Here there are 10 films that contain aluminium, and the goal is the one whose electron affinity comes to 4.075 eV, within 0.040 eV. Each candidate is calculated separately with r2SCAN, using the unnamed plane-wave code. The geometries used here come from an earlier relaxation with PBE.

From earlier calculations we already know the band gap of each candidate, which is listed here:

| candidate | crystal structure | film | band gap (eV) |
|---|---|---|---|
| Al5InN6(10-10) | P31m | 9.6 Å | 2.830 |
| Al4SiC2(11-20) | R-3m | 7.1 Å | 0.479 |
| AlAgTe2(11-20) | R-3m | 8.2 Å | 2.457 |
| AlBAs2(11-20) | R3m | 13.0 Å | 0.495 |
| TaAlN2O(010) | Cc | 12.2 Å | 1.766 |
| AlWMo2N4(010) | Cm | 6.2 Å | 0.237 |
| AlGaIn3Sb3N2(010) | Cm | 8.0 Å | 0.597 |
| Al2Ga3SbAs4(010) | Imm2 | 8.3 Å | 1.095 |
| Al2Ga2SbAs3(11-20) | R3m | 6.2 Å | 0.503 |
| GaAlSb2(11-20) | R3m | 11.0 Å | 0.823 |

We lean on earlier results for films that contain aluminium here, which show that those with a larger band gap mostly have a smaller electron affinity. Beginning with AlAgTe2(11-20), we get an electron affinity of 3.336 eV. The value is too low. The next choice is therefore Al2Ga3SbAs4(010), which has a smaller band gap of 1.095 eV, and its result is 3.972 eV. Drawing a straight line through the last two points, the target should sit near a band gap of 0.874 eV. The closest remaining candidate is GaAlSb2(11-20), at 0.823 eV, which gives 4.080 eV. So this is the crystal we were looking for.